Which strain along [001] under uniaxial stress brings Ge (diamond) to the desired volume per atom

For Ge (diamond), the aim was to find the strain along [001] under uniaxial stress at which the volume per atom reaches 22.99 Å³, to within 0.02 Å³. The calculations were made with rSCAN in GPAW. Please keep in mind that the runs are restricted to -1, 0, +1 and +2 %.

The first run, at +1 %, gave 23.03 Å³.

With the result too high, I relied on the fact that stretching a crystal usually gives it more volume. That points towards -1 %, which gave 22.81 Å³.

The target therefore lies between the results at -1 % and +1 %, so the next run was at 0 %, between the two. It gave 22.92 Å³.

The search ends without a suitable setting. Between the neighbouring settings 0 % and +1 %, the results enclose 22.99 Å³, yet both fall outside the tolerance. The nearest is +1 %, at 23.03 Å³, and linear interpolation places the target at roughly +0.6 %.